This memo records a search for the strain along [010] under uniaxial stress at which NiSi (Pmmn) reaches a Fermi velocity of 5.733 ×10⁵ m/s, give or take 0.010 ×10⁵ m/s. All runs use PBE in VASP. I can run the calculation at 0, +1.2, +2.4 and +3.6 % and at no other setting.

The first run, at +3.6 %, gives 5.610 ×10⁵ m/s.
I began at one end of the available settings. The value was too low, so the only settings left to try were on one side, and I continued with +2.4 %. It gave 5.701 ×10⁵ m/s.
Closer, but still short of the target. Going further, to +1.2 %, gives 5.773 ×10⁵ m/s.
I have to report that none of the settings fits. +1.2 % and +2.4 % are neighbours and bracket 5.733 ×10⁵ m/s, but both are outside tolerance. Of the two, +2.4 % is closer at 5.701 ×10⁵ m/s. A linear estimate between them gives about +1.9 %.